This workflow looks for the biaxial strain in the (0001) plane that brings the minimum direct gap of Li4CuAuSb2 (R3m) to 1.031 eV, allowing a deviation of 0.010 eV, and answers the question with PBE0 calculations in the unnamed plane-wave code. These calculations start from structures relaxed in a preceding step with PBEsol. Runs are possible only at the following settings: 0, +1, +2 and +3 %.

The first run, at 0 %, gives 1.216 eV. With the starting setting at the edge of what is available and its result above the target, the search can only proceed in one direction. It moves to +1 %, where the calculation returns 1.133 eV. A straight line through the last two runs reaches the target at about +2.2 %. The nearest available setting is +2 %, which gives 1.037 eV. Since the result falls inside the tolerance, the search is complete after three runs.

For reference, the runs described so far are listed below in the order in which they were performed.

```
strain (%),minimum direct gap (eV)
0,1.216
1,1.133
2,1.037
```